A crystal with a chosen elastic constant C44 among crystals that contain gallium

Which of these 12 crystals that contain gallium comes to an elastic constant C44 of 32 GPa, within 3 GPa? Each is calculated in turn with WC using SIESTA. Known from earlier work, the formation energy of each candidate is shown below.

\begin{tabular}{lrr}
\hline
candidate & structure & formation energy (eV/atom) \\
\hline
GaAlSb2 & P3m1 & -0.122 \\
GaAs & zinc blende & -0.328 \\
Ga3CuP2Te2 & P-4m2 & -0.237 \\
ScGaO3 & R-3c & -2.717 \\
Ga3CuP2Se2 & P-4m2 & -0.394 \\
GaAgTe2 & I-42d & -0.155 \\
Al2GaInSe6 & R3 & -0.670 \\
GaSb & wurtzite & -0.113 \\
SrGaCuP2 & I-4m2 & -0.602 \\
Y2GaN3 & I4/mmm & -1.412 \\
Ga2SbAs & P3m1 & -0.190 \\
Sc2GaN3 & I4/mmm & -1.659 \\
\hline
\end{tabular}

Within crystals that contain gallium, earlier results link a higher formation energy to a lower elastic constant C44 in most cases. This points the search to the next candidate. The calculation for Ga2SbAs, the first candidate, gives 27 GPa. This is too low, so a crystal with a lower formation energy is next: GaAs, with -0.328 eV/atom. It gives 53 GPa. Since the value exceeds the target, Ga3CuP2Te2 follows, with a higher formation energy of -0.237 eV/atom. It yields 34 GPa. That settles the search: this crystal is the one wanted.